Using PBEsol in GPAW 26.7.0, we look for the biaxial strain in the (11-20) plane that brings the density of Al2AsP (R3m) to 3.029 g/cm³, within 0.005 g/cm³. Now, runs can be done at 0, +0.75, +1.5 and +2.25 %, but not at any other setting.

Our opening run at 0 % yields 3.057 g/cm³. The value so far is too high, and since stretching a crystal usually lowers its density, the next setting to try is +0.75 %, which gives 3.026 g/cm³. This lands close enough to 3.029 g/cm³, so we are done after two runs. Exactly 3.029 g/cm³ would come at about +0.677 %, interpolating between the runs.